To locate the biaxial strain in the (0001) plane at which Bi2Te3 (R-3m) attains a minimum direct gap of 0.30 eV within 0.01 eV, we performed r2SCAN calculations in GPAW 26.7.0 at several settings. The geometries entering the calculations had been obtained earlier by relaxation with PBE+D3(BJ). The setup permits computations at -1.2, 0, +1.2 and +2.4 %, and no further settings are included in the series.

The search opens with a run at 0 %, which gives 0.46 eV.

Since the value is too high and a single point cannot indicate which way to proceed, a second run at +2.4 % follows. It gives 0.30 eV.

Since this falls inside the tolerance, the search ends, after two runs in total.